We search for the strain along [0001] under uniaxial stress that gives Y2InN3 (P-3m1) a band gap of 0.64 eV within 0.01 eV. The band gap is calculated with LDA in Quantum ESPRESSO 7.5. Only the settings -2, -1, 0, +1 and +2 % are available for calculation.

Starting at 0 %, the result is 0.56 eV. The value lies too low. To find which way to go, the next run is at -2 %, and it gives 0.64 eV. The deviation from 0.64 eV is within the tolerance. In total, the search took two runs.